**Searching crystals of space group Immm that contain oxygen for a chosen maximum zone-centre phonon frequency without LO shift**

Which of 14 crystals of space group Immm that contain oxygen has a maximum zone-centre phonon frequency without LO shift of 685.9 cm⁻¹, within 10.0 cm⁻¹? The maximum zone-centre phonon frequency without LO shift is calculated with r2SCAN in the unnamed code, one candidate at a time.

The mean nearest-neighbour distance of each candidate is known from earlier calculations:

\begin{tabular}{lr}
\hline
candidate & mean nearest-neighbour distance (Å) \\
\hline
Na2PtO2 & 2.1549 \\
Li2NiO2 & 1.8999 \\
Ti3SnO8 & 1.9616 \\
Li2CuO2 & 1.9374 \\
ZrTiGe2O8 & 1.9238 \\
Na2NiO2 & 2.0469 \\
SrZn2O3 & 2.1033 \\
Hf3GeO8 & 1.9742 \\
WSi3O8 & 1.7971 \\
Hf3SiO8 & 1.9110 \\
Hf3PbO8 & 2.0924 \\
Si3SnO8 & 1.7971 \\
Hf3SnO8 & 2.0747 \\
Ir3WO8 & 1.9610 \\
\hline
\end{tabular}

Among crystals of space group Immm that contain oxygen, a larger mean nearest-neighbour distance mostly goes with a lower maximum zone-centre phonon frequency without LO shift, according to earlier results. The search uses this as a guide.

1. First comes Hf3SnO8, with a maximum zone-centre phonon frequency without LO shift of 792.3 cm⁻¹.
2. Too high. The search moves to a larger mean nearest-neighbour distance and takes Na2PtO2 (2.1549 Å). Its result is 557.6 cm⁻¹.
3. A straight line through the last two results puts the target at a mean nearest-neighbour distance of about 2.1111 Å. Of the remaining candidates, SrZn2O3 comes nearest, with 2.1033 Å, and gives 585.6 cm⁻¹.
4. Since the value is too low, Hf3PbO8 is chosen next for its smaller mean nearest-neighbour distance, 2.0924 Å. It gives 769.8 cm⁻¹.

No match was found. Judging by the results so far and the rule behind the search, the mean nearest-neighbour distance of the wanted crystal should lie between 2.0924 Å and 2.1033 Å. No candidate left to try has a mean nearest-neighbour distance in that interval. The closest was Hf3PbO8, at 769.8 cm⁻¹.